At what pressure does the lattice parameter c of GaB2PN2 (P3m1) come to 7.3442 Å, to within 0.0060 Å? I looked for it with PBEsol, run in SIESTA 5.4.2. I can only run it at 0, 5, 10 and 15 GPa.

Starting at 10 GPa, I got 7.3829 Å. The current value is too high. The relevant fact here is that pressure usually shortens the lattice parameters. Following it, the next setting is 15 GPa. That run gives 7.3445 Å. That result meets the target within the tolerance. No further runs are needed.